Candidates come from a set of 13 crystals that contain phosphorus, and HSE06+D3(BJ)-ATM calculations in the unnamed plane-wave code give the band gap of each in turn until one reaches 1.222 eV, within 0.050 eV. A relaxation with PBE precedes these calculations and supplies the crystal structures.

The mean atomic mass of each candidate is already known and appears in the table below.

```
candidate     structure  mean atomic mass (u)
In4SbP3            P3m1                 84.25
Al4SbAs2P         P-42m                 51.31
TaP              I4_1md                105.96
Al2Ga2SbAs2P         P2                 62.00
Ga2SbP           Pmc2_1                 73.05
AlGa4In3P8           Pm                 56.13
Hf2Si2PBr          P4mm                 87.34
Hf2Si2PI           P4mm                 95.17
Al3GaSbAs2P          Cm                 56.66
AlIn3As2P2         Amm2                 72.90
AlIn3As2P2         Pmm2                 72.90
Ga2PN             P-4m2                 46.11
AlGa3SbAs2P          Cm                 67.34
```

For crystals that contain phosphorus, earlier results indicate that the mean atomic mass and the band gap mostly move in opposite directions. The search therefore picks candidates by their mean atomic mass.

First, we calculate AlIn3As2P2 (Pmm2) and obtain 1.133 eV.

To bring the result up toward the target, we choose a lower mean atomic mass: AlGa3SbAs2P with 67.34 u, giving 0.937 eV.

The result for AlGa3SbAs2P moves away from the target, against the rule of thumb, so the mean atomic mass does not decide the outcome alone. The search continues. Since the value is too low, the next choice is Al3GaSbAs2P, with a lower mean atomic mass of 56.66 u. The calculation returns 1.179 eV.

The search therefore ends with this crystal as the one sought.